**Screening crystals that contain scandium for a target shear modulus**

The task is to find which of 11 crystals that contain scandium has a shear modulus of 66.1 GPa, within 4.0 GPa. The shear modulus is calculated for one candidate at a time with PET-OMat-S in UPET 0.3.1. Earlier calculations give the following values of formation energy for the candidates.

| candidate | formation energy (eV/atom) |
|---|---|
| ScTaFeCo (P4mm) | −0.253 |
| Sc7V (P-6m2) | 0.117 |
| ScCo3Rh3P4 (Pm) | −0.821 |
| YSc6AlN8 (C2/m) | −1.782 |
| ScMnCoMo (P4mm) | −0.055 |
| Sc4GaN5 (I4/m) | −1.550 |
| Sc2AlGaN4 (P-1) | −1.230 |
| ScInN2 (I-42d) | −0.809 |
| ScVC2 (R-3m) | −0.482 |
| ScBiN2 (C2/m) | −0.494 |
| Sc3InN4 (P4/mmm) | −1.384 |

Earlier results show that for crystals that contain scandium the shear modulus is mostly lower when the formation energy is higher. The choice of candidates follows this trend. The first calculation, for Sc7V, gives 20.4 GPa. The result is too low. The next candidate therefore has a lower formation energy: ScBiN2, at −0.494 eV/atom, which gives 86.3 GPa. A linear estimate from the last two results puts the target near a formation energy of −0.307 eV/atom. The nearest remaining candidate is ScTaFeCo (−0.253 eV/atom), which yields 70.0 GPa. The value is within the tolerance of the target, so this is the crystal that was looked for, and three runs were needed.